Substitution energy of nitrogen-doped crystals that contain oxygen: search for a set value

Target: a substitution energy of 2.780 eV within 0.040 eV. Candidates: 10 nitrogen-doped crystals that contain oxygen. Calculations: MACE-MPA-0+D3(BJ), MACE, one at a time. The change in volume per atom of each candidate is known from earlier calculations:

```
candidate  crystal structure                     defect  change in volume (%)
HfTi3O8                 C222  N-doped, cell of 36 atoms                   0.0
HfSnO4                 P-3m1  N-doped, cell of 24 atoms                   0.0
MgZnCdO3                  Cm  N-doped, cell of 24 atoms                   0.5
MgCO3                   R-3c  N-doped, cell of 30 atoms                   1.3
GeSnO4                  P2/c  N-doped, cell of 24 atoms                   0.5
ZrHf2TiO8                 Pm  N-doped, cell of 24 atoms                   0.5
TaNbO5                Pmn2_1  N-doped, cell of 28 atoms                   0.3
MgZn4CdO6               P3m1  N-doped, cell of 36 atoms                  -0.1
LiCuAg6O4               I222  N-doped, cell of 24 atoms                  -0.3
Nb4Ag2O11                R3c  N-doped, cell of 34 atoms                   0.1
```

Trend for nitrogen-doped crystals that contain oxygen from earlier results: larger change in volume per atom, mostly higher substitution energy. The candidates are chosen accordingly. For N-doped HfSnO4, the first candidate, the substitution energy is 4.742 eV. Too high. Next candidate, smaller in change in volume per atom: N-doped LiCuAg6O4 (-0.3 %), with 2.765 eV. The target is 2.780 eV, and this crystal meets it. Total: two runs.